We search 12 crystals that contain tin for a shear modulus of 55.1 GPa, within 5.0 GPa, calculating one candidate after another with PET-OMAD-S+D3(BJ) in UPET.

Earlier calculations give the mean nearest-neighbour distance of each candidate. The table below lists them.

```
candidate     structure  mean nearest-neighbour distance (Å)
MgSnN2              R3m                                 2.03
GeSn3O8             R-3                                 1.97
GeSnO4             Cmmm                                 1.92
CsRbSn2Cl6       P4/mmm                                 2.94
Cs2Sn2Br3Cl3       P4mm                                 2.98
TiSnO4             Cmmm                                 1.97
ZnCu2SnSe2S2         P1                                 2.30
Zn4SiGeSn2N8         P1                                 1.88
Si7SnC8              Pm                                 1.88
Si4SnC5             R3m                                 1.89
GeSnBi4Se8           Cm                                 2.80
Ge5SnN8              Pm                                 1.84
```

The choice follows a trend seen for crystals that contain tin. Earlier results show that a larger mean nearest-neighbour distance mostly comes with a lower shear modulus.

The first candidate is Si7SnC8, and its shear modulus comes out as 153.8 GPa.

That is too high, so the next pick has a larger mean nearest-neighbour distance: GeSnBi4Se8, at 2.80 Å. It gives 21.2 GPa.

Too low. We move to a smaller mean nearest-neighbour distance and take ZnCu2SnSe2S2, with 2.30 Å, which gives 25.1 GPa.

Since that is too low, we choose GeSn3O8, with a smaller mean nearest-neighbour distance of 1.97 Å, and obtain 112.8 GPa.

Since that is too high, we choose MgSnN2, with a larger mean nearest-neighbour distance of 2.03 Å, and obtain 56.3 GPa.

This is the crystal we were after, found after five runs.